Target: a transverse strain of 0.7 % (within 0.1 %) for MgZn3O4 (Pmm2). The strain along [100] under uniaxial stress is varied and each setting is calculated with PBEsol in SIESTA. The answer is limited to the computed settings, which are -1.6, -0.8, +0.8 and +1.6 %.

At +1.6 %, the starting point, the result is -0.6 %. The last result is too low. As a crystal that is stretched in one direction usually shrinks across it, the next candidate is +0.8 %, whose run gives -0.3 %. By linear estimate from the last two runs, the target lies near -1.87 %. The run at -1.6 %, the closest setting available, gives 0.6 %. This satisfies the tolerance. No more settings are tried.